Target shear modulus: 17 GPa, within 1 GPa. Candidates: 10 crystals of space group P-43m that contain selenium. Calculated one by one, PET-OMat-S, UPET 0.3.1. Each candidate already has a calculated formation energy. The values are below.

| candidate | formation energy (eV/atom) |
|---|---|
| Na7LiSe4 | −1.079 |
| Rb4MoSe4 | −0.824 |
| Na3YMgSe4 | −1.135 |
| Cd4TeSe3 | −0.575 |
| ZnCd3Se4 | −0.638 |
| NaLi4Ag3Se4 | −0.777 |
| Zn4TeSe3 | −0.636 |
| Na2Cd3Se4 | −0.734 |
| Na3CaYSe4 | −1.288 |
| ZnHg3Se4 | −0.312 |

Earlier results on crystals of space group P-43m that contain selenium: formation energy and shear modulus mostly rise together. A higher formation energy usually means a higher shear modulus. This guides which candidate to try.

First calculation, Na2Cd3Se4: 11 GPa. Too low a result points to a higher formation energy, and ZnHg3Se4, at −0.312 eV/atom, is calculated next, yielding 17 GPa. That matches the target of 17 GPa. This is the crystal we looked for.